Here we search for the share of Sn replaced by Ge that gives SnO2 (rutile) an entropy at 298 K of 15.75 J/(K·mol of atoms), to within 0.20 J/(K·mol of atoms). The calculations are done with PBEsol, using VASP 6.6.1. To answer this, we work with a short list of settings: 0, 25, 50, 75 and 100 %. No other settings can be used for the runs.

To start, we run the calculation at 50 %. It gives 16.79 J/(K·mol of atoms). This is too high. From one run alone we cannot tell which way to move, so a second run is made at 75 %. It gives 15.64 J/(K·mol of atoms). Because this is within the tolerance, the search is finished after two runs.